# Finding the strain along [111] under uniaxial stress that gives AlAs (zinc blende) a desired mean nearest-neighbour distance

This section seeks the strain along [111] under uniaxial stress at which AlAs (zinc blende) attains a mean nearest-neighbour distance of 2.4465 Å, to within 0.0020 Å, using PBEsol as implemented in VASP. Calculations are available only at -3, -2, -1 and 0 %, so the answer can be given only in terms of these settings.

A first calculation at -3 % gives a value of 2.4261 Å.

It is established that stretching a crystal usually moves its atoms apart. As the value found up to this point is too low, the search continued at -1 %, where the calculation gave 2.4479 Å. The result is thus within the tolerance, which concludes the search after two runs.